Finding the right share of In replaced by Ga for the volume per atom of LiLaIn6 (P4/mmm)

To find the share of In replaced by Ga at which LiLaIn6 (P4/mmm) has a volume per atom of 18.99 Å³ (within 0.30 Å³), I did a series of r2SCAN runs with the unnamed code. I should mention that I'm limited to 0, 8.3, 50, 83.3 and 100 %, and runs at any other setting aren't possible.

Starting at 83.3 %, I obtained 20.24 Å³. Since the result is above the target and one run says nothing about the direction, I ran a second calculation at 8.3 %, which came to 24.53 Å³.

That was the wrong direction. Going to the other side, at 100 %, gave 19.04 Å³. That falls within the tolerance, so no further runs were needed.